This memo sets out a search among 11 crystals that contain indium for an effective hole mass of 0.50 mₑ within 0.02 mₑ, calculating one candidate at a time with LDA in CP2K. The minimum direct gap of each candidate is known from earlier calculations and is listed below.

| candidate | structure | minimum direct gap (eV) |
|---|---|---|
| Al4InSbAs4 | Imm2 | 0.937 |
| YInN2 | P-4m2 | 1.552 |
| Al2GaIn2P5 | Cm | 1.546 |
| AlGa4In3N8 | Pm | 0.855 |
| Al3In2BN6 | Cm | 1.831 |
| Al2GaInSb4 | Pmm2 | 0.612 |
| Y2Sc3InN6 | C2/m | 1.224 |
| AlGa3In2N6 | Cm | 1.198 |
| GaInAsP | P-4m2 | 0.320 |
| Al2InSb2As | Cm | 0.650 |
| GaInS2 | P3m1 | 0.824 |

The selection draws on earlier results for crystals that contain indium, in which a larger minimum direct gap has mostly been accompanied by a larger effective hole mass.

Starting with GaInS2, the effective hole mass comes out at 0.25 mₑ.

Next comes Y2Sc3InN6, chosen for its larger minimum direct gap of 1.224 eV because the last result was too low, and it yields 0.51 mₑ.

That matches the target of 0.50 mₑ, so this is the crystal being looked for.